The aim is to find the share of C replaced by B at which K2CO3 (C2/c) has a gap between filled and empty levels of 0.20 eV, to within 0.06 eV. Runs are made with r2SCAN in the unnamed plane-wave code. The available settings are 0, 8.33, 12.5 and 25 %. Runs at other values are not possible.

Starting at 8.33 %, the value comes out as 0.36 eV.

That is higher than wanted, but from one run the direction is unclear. A run at 0 % gives 4.61 eV.

That moved away from the target. Going the other way, to 12.5 %, gives 0.35 eV.

The value came closer but is still short of the target, so we continue to 25 % and get 0.20 eV.

The result falls within the tolerance. No further runs are needed.